Which share of S replaced by Se brings the lattice parameter a of SnS2 (R-3m) to a set value?

For SnS2 (R-3m), find the share of S replaced by Se that gives a lattice parameter a of 6.39 Å, to within 0.02 Å. You compute each setting with rev-vdW-DF2 in VASP. Only the settings 0, 33.3, 66.7, 91.7 and 100 % are available for runs.

You start at 91.7 % and obtain 6.67 Å. That is too high, and one run does not show which way to go, so the second run uses 66.7 %. It gives 6.58 Å. A straight line through the last two runs reaches the target at about 13.9 %. The nearest available setting is 0 %, which gives 6.38 Å. That meets the target within the tolerance. The search ends here, after three runs.

The following table gathers the runs described above, in the order in which they ran.

| share replaced (%) | a (Å) |
|---|---|
| 91.7 | 6.67 |
| 66.7 | 6.58 |
| 0 | 6.38 |